Searching crystals that contain sulfur for a chosen minimum direct gap

Which of 8 crystals that contain sulfur has a minimum direct gap of 1.30 eV, within 0.07 eV? We calculated the minimum direct gap one candidate at a time with vdW-DF2 in SIESTA. Each structure was first relaxed with r2SCAN, and these calculations started from the result.

The mean atomic mass, already known for every candidate, is listed below.

| candidate | structure | mean atomic mass (u) |
|---|---|---|
| Ca2TeS | R-3m | 59.95 |
| MgZnCd4S6 | P3m1 | 60.97 |
| LaSO | Cmce | 62.32 |
| Mg2TeS | R-3m | 52.07 |
| Ta2S5 | C2/c | 74.60 |
| Nb2S5 | C2/c | 49.44 |
| La2ScAlS6 | P4/mmm | 54.21 |
| Sr2TeS | R-3m | 83.72 |

Among crystals that contain sulfur, a higher mean atomic mass has mostly gone with a larger minimum direct gap in earlier results, and this guides which candidate to try.

For LaSO, the first candidate, the minimum direct gap is 2.12 eV.

The result exceeds the target, so the next choice was Nb2S5, with its lower mean atomic mass of 49.44 u. It gives 0.47 eV.

A straight line through the last two results puts the target at a mean atomic mass of about 55.92 u. Of the remaining candidates, La2ScAlS6 (54.21 u) comes nearest, and it gives 1.36 eV.

That is close enough to the target, 1.30 eV, and the search ends with this crystal after three runs.